We want the mean nearest-neighbour distance of Li3Sb (Fm-3m) to be 2.76 Å, within 0.01 Å, and vary the pressure to get there. The calculations use PET-MAD-S 1.6 in UPET 0.3.1. Possible runs are restricted to the settings 0, 3, 6 and 9 GPa.

At 0 GPa the result is 2.83 Å. So far the result is too high. From physics we know that pressure usually brings the atoms closer together. Following that, the next run is at 3 GPa, which gives 2.75 Å. Since this lies within the tolerance, the setting is accepted and the search ends.